# A target maximum zone-centre phonon frequency without LO shift among crystals of space group P4/mmm that contain copper

Goal: among 13 crystals of space group P4/mmm that contain copper, one with a maximum zone-centre phonon frequency without LO shift of 231 cm⁻¹, within 7 cm⁻¹. The maximum zone-centre phonon frequency without LO shift is calculated per candidate with LDA in SIESTA 5.4.2. Previous calculations provide the mean nearest-neighbour distance of each candidate. The table lists them.

| candidate | mean nearest-neighbour distance (Å) |
|---|---|
| CuW | 2.59 |
| CuPbTe2 | 2.95 |
| NiCu2Ag | 2.56 |
| TaAl2Cu | 2.69 |
| CaCuO2 | 2.03 |
| CaCuSe2 | 2.56 |
| InCu2Au | 2.70 |
| CuIr | 2.59 |
| ScHfCu2 | 2.72 |
| TaCo2Cu | 2.49 |
| CuPbS2 | 2.64 |
| Ta2CuW | 2.70 |
| Al2CoCu | 2.45 |

Within crystals of space group P4/mmm that contain copper, earlier results show that the maximum zone-centre phonon frequency without LO shift is mostly lower when the mean nearest-neighbour distance is larger. Candidates are chosen with this in mind. First we calculate CuPbS2: the maximum zone-centre phonon frequency without LO shift is 321 cm⁻¹. We need a lower value and therefore a larger mean nearest-neighbour distance. The next candidate, ScHfCu2 (2.72 Å), yields 235 cm⁻¹. With this result the target of 231 cm⁻¹ is met, and the search among the crystals is complete.